At which pressure does the change in volume per atom of Al2AsP (R3m) come to -1.957 %, within 0.090 %? This is determined below with PET-MAD-S 1.6 in UPET. The settings considered here are restricted to 0.5, 1, 1.5 and 2 GPa.

The search is begun at 1 GPa, where -1.327 % is found. The result exceeds the target. A second run, at 0.5 GPa, is needed to establish the direction, and it gives -0.675 %.

From a straight line through the two most recent results, the target is expected at about 1.48 GPa. The run is made at 1.5 GPa, the nearest available setting, and gives -1.957 %. This lies within the tolerance, and the search was concluded after three runs.